### Identification of a crystal with a specified minimum direct gap among crystals of space group C2

The aim is to identify which of 8 crystals of space group C2 has a minimum direct gap of 1.86 eV, within 0.05 eV. The minimum direct gap is calculated for one candidate at a time with r2SCAN+rVV10 in VASP 6.6.1. The geometries were taken from an earlier relaxation with PBE+D3(BJ). The table below lists the candidates together with their mean atomic mass, which is available beforehand.

| candidate | mean atomic mass (u) |
|---|---|
| InB5Sb3N3 | 48.01 |
| NbIBrO | 78.93 |
| AlB5P3N3 | 18.00 |
| GaB5Sb3N3 | 44.26 |
| AlPTe2S2 | 62.88 |
| AlB5Sb3N3 | 40.69 |
| InPTe2S2 | 77.52 |
| AlB5As3N3 | 28.98 |

Earlier results for crystals of space group C2 show that those with a higher mean atomic mass mostly have a smaller minimum direct gap. This is used to guide the choice of candidates.

Starting with InB5Sb3N3, a value of 0.73 eV was obtained. As the last result is too low, AlB5P3N3, with a lower mean atomic mass (18.00 u), was calculated next and gave 2.15 eV. A straight line through the last two results put the target at a mean atomic mass of about 24.13 u. Of the remaining candidates, AlB5As3N3 came nearest (28.98 u) and gave 1.84 eV. The target of 1.86 eV is thereby met within the tolerance, and this crystal is identified as the one sought.